**Minimum direct gap of Te (P3_121) as a function of biaxial strain in the (0001) plane**

Target: a minimum direct gap of 0.40 eV within 0.01 eV for Te (P3_121). Variable: biaxial strain in the (0001) plane. Calculations: G0W0@PBE, ABINIT 10.8.3. The geometries used here come from a relaxation with PBE. Runs can be made only at -1, 0, +1 and +2 %.

At 0 %, the first run gives 0.49 eV.

Above the target, with no direction known from a single run. Run 2, at -1 %: 0.40 eV.

This is within the tolerance, and the search ends.